**The biaxial strain in the plane normal to [001] at which KCl (rock salt) reaches a set shortest interatomic distance**

The shortest interatomic distance of KCl (rock salt) depends on the biaxial strain in the plane normal to [001]. The aim is a value of 3.095 Å, within 0.005 Å. The runs use PBE in the unnamed plane-wave code. Calculations are available only at -3, -2.5, -1.5 and 0 %.

At 0 %, the first run gives 3.191 Å. A result that is too high calls for a change of setting. The change is chosen because stretching a crystal usually moves its atoms apart. -1.5 % is taken next. It yields 3.143 Å. By a straight line through the last two results, the target lies at about -3.00 %. Of the available settings, -3 % is nearest. It yields 3.095 Å. The target of 3.095 Å is reached within the tolerance. The search ends after three runs.

The runs described above are listed below in the order in which they were made.

```
strain (%),shortest distance (Å)
0,3.191
-1.5,3.143
-3,3.095
```